To find the share of Ca replaced by Zn at which CaO (rock salt) has a mean nearest-neighbour distance of 2.32 Å, within 0.01 Å, a series of LDA calculations was run in GPAW. Only the settings 0, 25, 50, 75 and 100 % were available for the runs.

Starting from 75 %, the first result is 2.17 Å. The result falls short of the target, and one run is not enough to tell which way to go. At 50 %, the second run yields 2.23 Å. The last step brought the value closer but not far enough, so 25 % is tried next, with a result of 2.30 Å. Since the change was in the right direction but too small, the next calculation goes further, to 0 %, and gives 2.36 Å. Both neighbouring settings, 0 % and 25 %, miss the tolerance, although the target of 2.32 Å lies between their results. The search therefore reports 25 % as the closest, with 2.30 Å. Interpolating linearly between the two results gives an estimate of about 17 %.